## Progress on adjusting share of S replaced by Se to bring the volume per atom of GeSnS4 (I-4) to a target value

Using PBEsol in GPAW 26.7.0, we search for the share of S replaced by Se that brings the volume per atom of GeSnS4 (I-4) to 28.542 Å³, accepting any result within 0.200 Å³. The setup allows runs at 0, 25, 50, 75 and 100 % only, and nothing in between.

The first run, at 75 %, gives 27.782 Å³. This is too low. A single run says nothing about which way the value moves, so we tried 100 % as well and got 28.467 Å³. The value is within the tolerance, and we stopped the search at this point, after two runs in total.